The strain along [1-100] under uniaxial stress at which Ga3Sb2As (P3m1) attains a given mean nearest-neighbour distance

Calculations with LDA in CP2K serve to find the strain along [1-100] under uniaxial stress at which the mean nearest-neighbour distance of Ga3Sb2As (P3m1) equals 2.536 Å within 0.001 Å. Calculations are available only at 0, +1.2, +2.4 and +3.6 %.

Starting at 0 %, the result is 2.527 Å. The value so far is too low. Since stretching a crystal usually moves its atoms apart, the next setting is +1.2 %, which gives 2.530 Å. By a linear estimate from the last two runs, the target lies at about +3.6 %. The nearest setting, +3.6 %, yields 2.536 Å. The result meets the target of 2.536 Å within the tolerance, so the search stops here.

The runs described above are listed below in the order in which they were made.

```
strain (%)  mean nearest-neighbour distance (Å)
0                                         2.527
1.2                                       2.530
3.6                                       2.536
```